The task is to find, among 9 crystals that contain aluminium, one whose transverse speed of sound is 3.20 km/s, within 0.06 km/s. I calculate candidates one by one with GFN1-xTB in tblite.

For each candidate, the mean atomic mass is already known. The table gives it.

| candidate | mean atomic mass (u) |
|---|---|
| Al2Ga2SbP3 (Pm) | 51.0 |
| AlB3P4 (P-4m2) | 22.9 |
| Al2Ga2AsP3 (Amm2) | 45.2 |
| Al5GaP6 (P31m) | 32.5 |
| AlGaAsP (I2_12_12_1) | 50.7 |
| AlP (wurtzite) | 29.0 |
| Al3Ga4As7 (P1) | 63.2 |
| Al3As2P (I-4m2) | 43.6 |
| Al3GaSbAs3 (R3m) | 62.1 |

Earlier results for crystals that contain aluminium show that those with a higher mean atomic mass mostly have a lower transverse speed of sound, and I use that to guide the choice.

The first candidate is Al3GaSbAs3, with a transverse speed of sound of 2.35 km/s.

That is too low, so I take a crystal with a lower mean atomic mass next: AlGaAsP, whose mean atomic mass is 50.7 u. It gives 2.99 km/s.

From the last two results, a straight line gives about 47.0 u for the mean atomic mass. I take Al2Ga2AsP3 (45.2 u), the nearest candidate left, and get 3.16 km/s.

That is within the tolerance, so this is the crystal the search was for.